Question: at which biaxial strain in the (11-20) plane does the minimum optical phonon frequency of MgZnO2 (R-3m) reach 156 cm⁻¹, within 1 cm⁻¹? Answered by calculations with PBEsol in VASP 6.6.1. Only the following settings are open for runs: -1.5, -0.75, 0, +0.75 and +1.5 %.

First run at 0 %: 165 cm⁻¹. Result too high, direction unknown from one point. Run at +1.5 % gives 144 cm⁻¹. Straight-line estimate: +0.64 %. Next run at the nearest available setting, +0.75 %. Result 155 cm⁻¹. That meets the target 156 cm⁻¹ within tolerance. Search stopped after three runs.